Using UPET with PET-MAD-S 1.6, we calculate the basal-plane lattice thermal conductivity at 300 K of 9 crystals of three elements one by one until one comes to 35.7 W/(m K), within 4.0 W/(m K). The known mean atomic mass of all candidates is listed in the following table.

| candidate | structure | mean atomic mass (u) |
|---|---|---|
| GaB2P3 | I-4m2 | 31 |
| CdHgS2 | P3m1 | 94 |
| AlB2N3 | I-4m2 | 15 |
| Sc2InN3 | P-3m1 | 41 |
| MgZn3Se4 | I-42m | 67 |
| Cd3SeS2 | I-4m2 | 80 |
| YOF | R-3m | 41 |
| RbBiS2 | R-3m | 90 |
| In4AsP3 | P-4m2 | 78 |

For crystals of three elements, earlier results link a higher mean atomic mass to a lower basal-plane lattice thermal conductivity at 300 K in most cases. Candidates are picked with this in mind. The first candidate is AlB2N3, and its basal-plane lattice thermal conductivity at 300 K comes out as 231.2 W/(m K). This is too high, so the next candidate has a higher mean atomic mass: RbBiS2, with 90 u. It gives 1.5 W/(m K). The value is short of the target, so we pick In4AsP3, whose mean atomic mass is lower at 78 u. The calculation gives 38.4 W/(m K). This crystal falls within the tolerance and is therefore the match. The search took three runs.